The aim of this search is to find the shear strain between [1-100] and [0001] at which the minimum direct gap of ScAlN2 (P-3m1) reaches 1.257 eV, within 0.005 eV. The question is answered with revTPSS calculations in VASP. The crystal structures were not relaxed with the method used for the properties but, in a preceding step, with PBEsol. For this question, the available settings are 0, +1.8, +3.6 and +5.4 %. Runs at any setting in between cannot be made.

The initial run is made at 0 % and gives 1.360 eV.

The search began at one of the two extreme settings, and the value obtained there was too high. This leaves only the settings on a single side as options, and +1.8 % was run next. It gave 1.330 eV.

Drawing a straight line through the last two runs places the target near +6.2 %. The closest setting that can be used is +5.4 %, and there the result is 1.256 eV.

This is close enough to the target to end the search, which took three runs in total.